Using PBEsol in VASP, I searched for the biaxial strain in the (001) plane at which the calculated density of AlGa5N6 (Cm) equals 5.947 g/cm³ to within 0.010 g/cm³. Calculations can be carried out only at the following settings: -3.6, -2.4, -1.2 and 0 %.

I started the search at 0 %, which gave 5.674 g/cm³. It is known that stretching a crystal usually lowers its density. As my value so far was too low, I moved to -1.2 %, where the calculation gave 5.761 g/cm³. From a linear estimate through the last two points, the target should lie at roughly -3.8 %. I chose -3.6 % as the nearest available setting, which gave 5.945 g/cm³. The result agrees with the target within the tolerance, and the search was complete after three runs.